### The Fermi velocity of ZnSiN2 (P-6m2) as a function of pressure

Goal: a Fermi velocity of 5.53 ×10⁵ m/s for ZnSiN2 (P-6m2), within 0.01 ×10⁵ m/s, by choice of pressure. The runs are done with LDA in CP2K 2026.2. Only the settings 0, 1.5, 3 and 6 GPa are available for runs.

Starting at 6 GPa gives 5.59 ×10⁵ m/s. The first result, taken at an end of the range, was too high. This leaves only one direction open. Running with 1.5 GPa gives 5.50 ×10⁵ m/s. The last two runs define a line that meets the target near 3.0 GPa. Running at 3 GPa, the nearest setting, gives 5.54 ×10⁵ m/s. The value is close enough to the target, so the search ends after three runs.